The task is to find the share of Ge replaced by Si that gives Ge2N2O (Imm2) a volume per atom of 12.953 Å³, to within 0.100 Å³. The volume per atom is calculated with PBE in the unnamed code. Only the settings 0, 25, 50, 75 and 100 % can be computed.

The first run, at 100 %, gives 12.279 Å³. The opening run sat at one end of the range of settings. Its value is too low. This leaves only the settings on one side. The search continues with 75 %, which yields 12.716 Å³. By a linear estimate, the target lies at about 61 %. The closest setting we can use is 50 %, which gives 13.212 Å³. The results for 50 % and 75 % enclose the target of 12.953 Å³. These two settings are adjacent among those available. Neither is close enough to the target. The better of the pair is 75 %, at 12.716 Å³. A straight line through both results crosses the target at roughly 63 %.